A search among crystals of space group R-3m for a prescribed maximum zone-centre phonon frequency without LO shift

Among 10 crystals of space group R-3m, a crystal is sought whose maximum zone-centre phonon frequency without LO shift equals 262.7 cm⁻¹ to within 10.0 cm⁻¹. Candidates are calculated one after the other with SevenNet-l3i5 in SevenNet 0.13.0. For each candidate, the volume per atom has been obtained in earlier calculations. These values are as follows.

```
candidate     volume per atom (Å³)
LiEuO2                       16.58
GeSnN2                       12.92
Re2W3                        15.71
SrCa3O4                      15.02
Zr2CN                        12.74
MgZnSe2                      20.21
Co2Ni2RuSi10                 13.43
Hf2Sn3O10                    11.26
Mg2Cu3Au                     15.62
Cs3K2AgSb2                   43.57
```

In earlier results for crystals of space group R-3m, the volume per atom and the maximum zone-centre phonon frequency without LO shift mostly move in opposite directions: a larger volume per atom goes with a lower maximum zone-centre phonon frequency without LO shift. This is used to select candidates.

1. The search begins with LiEuO2, which gives 754.3 cm⁻¹.
2. Since the value is too high, a candidate with a larger volume per atom follows, namely Cs3K2AgSb2 with 43.57 Å³. The calculation gives 161.1 cm⁻¹.
3. Since the value is too low, a candidate with a smaller volume per atom follows, namely MgZnSe2 with 20.21 Å³. The calculation gives 232.0 cm⁻¹.

The search ends here without a match. Taken together with the guiding rule, the results so far place the volume per atom of the wanted crystal between 16.58 Å³ and 20.21 Å³, yet none of the untried candidates falls in this interval. The closest result, obtained after three runs, was that of MgZnSe2, at 232.0 cm⁻¹.